The aim was to find the pressure at which Al2NiRh (P4/mmm) has a density of 7.101 g/cm³, to within 0.010 g/cm³, using MACE-MPA-0 calculations in MACE. The available runs are restricted to 0, 1.5, 3, 4.5 and 6 GPa, and intermediate settings were not computed.

Starting at 0 GPa, we obtain 6.989 g/cm³. It is known that pressure raises the density. As the value so far is too low, the search turned to 1.5 GPa, where the result was 7.046 g/cm³. A straight line through the last two runs reaches the target at about 2.9 GPa. The nearest available setting is 3 GPa, which gives 7.100 g/cm³. This is within the tolerance, which ends the search after three runs.